Here is a search problem. Which of these 11 crystals that contain gallium has an effective electron mass of 0.30 mₑ to within 0.01 mₑ? We answer it with the unnamed code at the HSE06 level, one candidate after another.

Here is the band gap of each candidate, taken from earlier calculations.

```
candidate	band gap (eV)
AlGa3Sb3P (Pmm2)	0.8
Zn2GaAgTe4 (I-42m)	1.6
Al3GaAs2P2 (P-1)	1.0
Ga2CuPS2 (I-4m2)	1.6
AgGaS2 (P3m1)	1.8
MgGaInSe4 (R3m)	0.5
MgGaInS4 (R3m)	1.7
GdGa3O6 (R3)	4.5
Na2GaInS4 (I-4)	3.4
Ga6As5N (P31m)	0.5
YGaO3 (R-3c)	5.9
```

To choose the next candidate, we use a trend from earlier results for crystals that contain gallium: where the band gap is larger, the effective electron mass is mostly larger too. Starting with Ga2CuPS2, we get 0.20 mₑ. Being below the target, the result points to a larger band gap. For Na2GaInS4 (band gap 3.4 eV), the calculation gave 0.30 mₑ. This crystal fits the target, and the search is done.